### The density of Ge2Sb2Te3Se2 (Cm) and the share of Te replaced by S needed to hit the target

My goal was a density of 5.60 g/cm³ for Ge2Sb2Te3Se2 (Cm), within 0.05 g/cm³, by adjusting the share of Te replaced by S. I did the calculations in VASP at the PBE level. Of all the settings, only 0, 33.3, 66.7 and 100 % are open to me for runs.

My first run, at 100 %, gave 4.60 g/cm³.

The value from my first run was too low, and that run had used the last setting available in that direction. That left one side only, so I tried 33.3 % and got 5.19 g/cm³.

That moved toward the target, though not enough. I continued to 0 % and got 5.57 g/cm³.

That falls within the tolerance, so I did not need further runs. It took three runs in all.